The goal is a volume per atom of 12.590 Å³, within 0.010 Å³, for Zr4HfC2N3 (R-3m). The setting to adjust is the strain along [0001] under uniaxial stress, and each run uses PET-OMat-S in UPET 0.3.1. You may choose from 0, +1.2, +2.4 and +3.6 %, and no other settings are possible.

A first calculation at 0 % yields 12.439 Å³. So far the result is too low, and it is known that stretching a crystal usually gives it more volume. The search therefore continues with +2.4 % and obtains 12.591 Å³. Since this is within the tolerance, no further runs are needed. In total the search took two runs. Between the runs, an interpolation puts the exact value of 12.590 Å³ at about +2.38 %.